Screening of crystals that contain phosphorus by band gap

Among 10 crystals that contain phosphorus, one with a band gap of 0.54 eV, within 0.05 eV, was sought. Each candidate was calculated in turn with LDA+SOC in GPAW 26.7.0. Relaxation of the structures had been done with r2SCAN, ahead of the calculations listed here.

Each candidate's mean atomic mass, known beforehand, is given in the table below.

```
candidate,structure,mean atomic mass (u)
WMoSbAsP2,Pm,89.74
TiP,rock salt,39.42
Al3BAsP3,Pmm2,32.45
GaP,zinc blende,50.35
Al3GaAsP3,Pmm2,39.81
AlGa4As4P,Imm2,63.65
In2AsP,P4/mmm,83.88
KSnP,P6_3mc,62.93
Ga4Sb3P,P-43m,84.39
Ga4As3P,P-43m,66.83
```

Among crystals that contain phosphorus, earlier results had shown that the band gap was mostly smaller where the mean atomic mass was higher. The candidates were picked with this in mind. The calculation for AlGa4As4P, taken first, gave 0.70 eV. Since the value exceeded the target, Ga4As3P, with its higher mean atomic mass of 66.83 u, was taken next, giving 0.52 eV. This crystal met the target within the tolerance, so the search ended here.